Calculations with PW91 in SIESTA were run on one candidate at a time to find which of 15 crystals of space group F-43m had a mean nearest-neighbour distance of 1.9505 Å, within 0.0500 Å.

The candidates and their known mean atomic mass were as follows.

```
candidate,mean atomic mass (u)
MgZnGa4O8,35.5
MgSc4ZnO8,28.4
MgZnIn4O8,48.4
CsClO4,38.7
Nb2AlCo,67.9
AlNiCuAu,86.5
MgCdAuSn,113.1
ZnNiCuPd,73.5
ZrSiO4,30.6
ScZnAlPd,60.9
TiSiO4,23.3
AlNiCuPt,86.1
LuZnAlPd,93.4
Li2InNi,46.8
AlCoMo2,69.5
```

Earlier results for crystals of space group F-43m showed that those with a higher mean atomic mass mostly had a larger mean nearest-neighbour distance. This guided the choice of candidates.

The first calculation, for TiSiO4, gave 1.6696 Å. The value was too low. The search moved to a higher mean atomic mass with CsClO4 (38.7 u), which gave 1.8041 Å. The last two results, joined by a straight line, suggested a mean atomic mass of about 55.5 u. The next run was therefore for ScZnAlPd, at 60.9 u, and gave 2.7643 Å. A straight line through the last two results put the target at a mean atomic mass of about 42.1 u. Of the remaining candidates, Li2InNi came nearest, with 46.8 u, and it gave 2.6916 Å. Outcome of the search: no match. Following the results and the rule used to choose candidates, the mean atomic mass of the wanted crystal was expected to lie between 38.7 u and 46.8 u. No untried candidate was in that window. The closest value, 1.8041 Å, came from CsClO4.